Target: a density of 6.68 g/cm³ ± 0.01 g/cm³ for ZrTiN2 (R-3m). Parameter varied: strain along [11-20] under uniaxial stress. Method: PET-OMAD-S, UPET 0.3.1. The protocol allows calculations at -3.6, -2.4, -1.2 and 0 % and at no intermediate or further settings.

Starting at 0 %, the calculation yields 6.58 g/cm³. At this stage the result is too low, and stretching a crystal usually lowers its density. Setting −1.2 % is therefore run next. It gives 6.61 g/cm³. The last two runs, joined by a straight line, place the target at about −4.0 %. At −3.6 %, the nearest setting available, the result is 6.68 g/cm³. This meets the target of 6.68 g/cm³ within the tolerance, and the search stops here.